Which of 15 crystals of space group P-4m2 has a density of 5.247 g/cm³, within 0.200 g/cm³? The density is calculated for one candidate at a time, with PET-OMat-S in UPET. For every candidate, the mean atomic mass is known in advance:

| candidate | mean atomic mass (u) |
|---|---|
| HfSnSe4 | 102.18 |
| Cd2TeS | 96.12 |
| ZnCdO2 | 52.45 |
| AlInAs2 | 72.91 |
| Li2MnCoAs2 | 46.27 |
| InBSb2 | 92.29 |
| ZnBeS2 | 34.63 |
| RbMnCuN2 | 46.39 |
| Al6AsP5 | 32.64 |
| Ba3Mg2Bi3 | 135.94 |
| TiNbAl3Co3 | 49.81 |
| Hg2TeSe | 151.94 |
| Al3GaAs2P2 | 45.31 |
| Y3V3Tl2C2 | 85.23 |
| Si7Ge | 33.65 |

For crystals of space group P-4m2, earlier results help. When the mean atomic mass is higher, the density is mostly higher as well. The choice follows this trend.

For TiNbAl3Co3, the first candidate, the calculation gives 6.037 g/cm³.

That is too high. So a crystal with a lower mean atomic mass comes next: Al6AsP5, whose mean atomic mass is 32.64 u. It gives 2.545 g/cm³.

By a straight line through the last two points, the target needs a mean atomic mass near 45.93 u. Li2MnCoAs2 is closest, at 46.27 u, and gives 5.200 g/cm³.

This is within the tolerance. It is the crystal we were looking for.